Which of the films with (100) faces has the wanted surface energy

The question is which of these 9 films with (100) faces has a surface energy of 0.8 J/m², within 0.1 J/m². The surface energy is calculated with PBE in GPAW, one candidate at a time.

Earlier calculations already provide the mean nearest-neighbour distance of all candidates:

| candidate | crystal structure | film | mean nearest-neighbour distance (Å) |
|---|---|---|---|
| SiO2(100) | C222_1 | 4.4 Å | 1.65 |
| GaInTeSe(100) | C2 | 4.2 Å | 2.67 |
| SrCoAgAs2(100) | P4/nmm | 6.5 Å | 2.58 |
| MnCrB8(100) | C2/m | 10.8 Å | 1.78 |
| TiMo(100) | Cmmm | 7.9 Å | 2.60 |
| ZrPtGe2(100) | Pmn2_1 | 8.2 Å | 2.62 |
| Na5I2Cl3(100) | C2/m | 12.3 Å | 2.78 |
| Sn(100) | I4_1/amd | 11.9 Å | 3.01 |
| GaSn(100) | I-4m2 | 8.3 Å | 2.83 |

Among films with (100) faces, a larger mean nearest-neighbour distance has mostly gone with a lower surface energy in earlier results, so the next candidate is chosen accordingly.

For GaSn(100), the first candidate, the result is 0.4 J/m². The result is below the target, so I moved to a crystal with a smaller mean nearest-neighbour distance, namely GaInTeSe(100) at 2.67 Å. It gives 0.1 J/m². Against the rule of thumb, GaInTeSe(100) took the value further from the target. Clearly the mean nearest-neighbour distance does not decide everything, and the search continues. To bring the value up, the next candidate has a smaller mean nearest-neighbour distance: SrCoAgAs2(100) (2.58 Å). The result is 0.8 J/m². That matches the target within the tolerance, so the search stops with this crystal.